CuTe (single layer): finding the biaxial strain in its plane that gives the wanted work function

At what biaxial strain in its plane does the work function of CuTe (single layer) reach 4.758 eV, within 0.020 eV? We answer this with PBE calculations in GPAW. Pick from 0, +1.5, +3 and +4.5 %. Those are the only settings we can run.

Our first setting is +4.5 %. It gives 4.860 eV. Since the first setting was at the end of the list and gave a value that is too high, the remaining settings all lie on one side. We take +3 %. The result is 4.753 eV. The search ends here, after two runs, since this result meets the target within the tolerance. Between the runs, interpolation gives about +3.07 % for exactly 4.758 eV.